Problem: which of the 8 films with (110) faces has an electron affinity of 1.3 eV, to within 0.1 eV? The electron affinity is calculated with rev-vdW-DF2 in VASP, one candidate at a time. Structural relaxation had been carried out beforehand with PBEsol. From earlier calculations, the band gaps of the candidates are as follows.

| candidate | crystal structure | film | band gap (eV) |
|---|---|---|---|
| GaAs(110) | zinc blende | 12.1 Å | 0.87 |
| GaP(110) | – | 10 Å, P at the surface | 0.92 |
| ZnSe(110) | zinc blende | 13.9 Å | 1.61 |
| ZnSnP2(110) | I-42d | 8.0 Å | 0.64 |
| Si(110) | diamond | 7.7 Å, H-capped | 1.23 |
| Pb2TeS(110) | P4/mmm | 9.4 Å | 0.16 |
| KH(110) | rock salt | 15.9 Å | 2.24 |
| YAl2N3(110) | Cmc2_1 | 5.0 Å | 1.50 |

In earlier results for films with (110) faces, the band gap and electron affinity mostly move in opposite directions, a larger band gap going with a smaller electron affinity. This shapes the choice. The first candidate is Si(110). Its electron affinity comes out at 3.7 eV. Since the value exceeds the target, we choose a larger band gap: KH(110) (2.24 eV), which gives 1.3 eV. That is close enough to the target, so this crystal is the answer.